At which pressure does the volume per atom of SrSnO3 (Imma) come to 13.098 Å³, within 0.040 Å³? This is determined with WC in SIESTA. The accessible settings are limited to 0, 2.5, 5, 7.5 and 10 GPa.

The first run, at 0 GPa, gives 13.526 Å³. As pressure lowers the volume per atom and the result so far is too high, the search moves to 2.5 GPa, giving 13.310 Å³. A straight line through the last two runs reaches the target at about 5.0 GPa. The nearest available setting, 5 GPa, gives 13.109 Å³. This lies within tolerance, so the search stops after three runs.